# Finding the biaxial strain in the (001) plane that gives Cs2BrCl (P4/mmm) a wanted mean nearest-neighbour distance

The question is which biaxial strain in the (001) plane gives Cs2BrCl (P4/mmm) a mean nearest-neighbour distance of 3.6510 Å, allowing a deviation of 0.0060 Å. I answer it with VASP, at the PBEsol level. Calculations can be done at -3, -1.5, 0, +1.5 and +3 % and at no other settings.

I start at 0 % and obtain 3.6077 Å. The value so far is too low. Since stretching a crystal usually moves its atoms apart, I move to +1.5 %, which gives 3.6355 Å. The linear estimate through the last two points is +2.3 %. Taking the nearest available setting, +3 %, I obtain 3.6651 Å. No available setting meets the target. The neighbouring settings +1.5 % and +3 % give results on either side of 3.6510 Å, and neither is close enough. I report +3 % as the closest, with 3.6651 Å, and estimate by linear interpolation that the target would be reached at about +2.3 %.